Which of 12 crystals that contain zinc has a band gap of 1.24 eV, within 0.09 eV? The band gap is calculated for one candidate at a time with MS2 in VASP. All calculations start from structures that had been relaxed with PBEsol.

Each candidate is listed below with its mean atomic mass, which is already known.

\begin{tabular}{lr}
\hline
candidate & mean atomic mass (u) \\
\hline
ZnCd4SeS4 (Cm) & 72 \\
ZnNi3Ru2 (P4/mmm) & 74 \\
Mg2Zn3O5 (R3m) & 32 \\
ZnO (wurtzite) & 41 \\
InGaZnO4 (R3m) & 45 \\
ZnCu6Ge (P-6m2) & 65 \\
ZnNiSn2 (P-3m1) & 90 \\
ZnGa4CdO8 (F-43m) & 42 \\
ZnCrFeHg (P4mm) & 93 \\
ZnRuP2 (R3m) & 57 \\
CdZnS2 (P3m1) & 60 \\
MgZn3S4 (P3m1) & 44 \\
\hline
\end{tabular}

For crystals that contain zinc, the band gap mostly falls as the mean atomic mass rises. Earlier results show this. The choice of the next candidate follows it.

Starting with ZnGa4CdO8 gives 2.15 eV. The result is above the target. The next candidate should have a higher mean atomic mass. ZnRuP2, at 57 u, gives 0.00 eV. Linear estimate from the last two results: mean atomic mass of about 48 u. Nearest remaining candidate: InGaZnO4, at 45 u. Result: 1.28 eV. The crystal meets the target. No further candidates are needed.